### Matching a target effective hole mass within a set of crystals of four elements

Among 14 crystals of four elements, we look for an effective hole mass of 1.181 mₑ, give or take 0.050 mₑ. The candidates are calculated one after another using PBE in CP2K 2026.2.

The table below lists the minimum direct gap for every candidate, taken from earlier calculations.

| candidate | minimum direct gap (eV) |
|---|---|
| CaZnPI (R3m) | 1.67 |
| Ca2YInTe5 (P2_1) | 0.89 |
| AlGa2In2P5 (R3m) | 0.81 |
| K6TaNbSe8 (R3) | 1.84 |
| La2Si3N4O3 (P-42_1m) | 3.40 |
| ZrSi2GeO8 (R3m) | 3.78 |
| LaLuSc2O6 (R32) | 3.78 |
| KLiZrS3 (Cmcm) | 1.61 |
| TaNbTl6O8 (Amm2) | 1.11 |
| Rb2LaLuS4 (C2/m) | 2.38 |
| K6NbPSe8 (R3) | 1.71 |
| YV2BiO8 (I-4) | 2.47 |
| Ba2ZrTiO6 (Amm2) | 3.16 |
| MgZn2Cd2O5 (R3m) | 0.31 |

Earlier results give us a hint for crystals of four elements. Those whose minimum direct gap is larger mostly have an effective hole mass that is larger, so we pick candidates with that in mind.

The search begins with KLiZrS3, which gives 0.483 mₑ. With the result below the target, the next choice is Ba2ZrTiO6, which has a larger minimum direct gap of 3.16 eV. Its result is 1.389 mₑ. Linear estimate from the last two results: a minimum direct gap of about 2.80 eV. The nearest remaining candidate is YV2BiO8, with 2.47 eV, and it gives 1.494 mₑ. The rule of thumb does not hold for YV2BiO8, whose result moved away from the target. Other factors besides the minimum direct gap matter, so we carry on. With the result above the target, the next choice is K6TaNbSe8, which has a smaller minimum direct gap of 1.84 eV. Its result is 1.192 mₑ. This crystal is the one we were looking for, and the search stops here.